Objective: a lattice parameter a of 5.607 Å ± 0.009 Å for Sr2HfTiO6 (P4/mmm), reached by adjusting the pressure. Method: PET-OMat-S, run in UPET. Calculations are restricted to the settings 0, 5, 10, 15 and 20 GPa.

A first run at 0 GPa gives a value of 5.703 Å.

Status: the value is too high. It is known that pressure usually shortens the lattice parameters. Setting 10 GPa lies on the side this indicates, and its result is 5.602 Å. This meets the target: at 10 GPa the value is 5.602 Å, after two runs.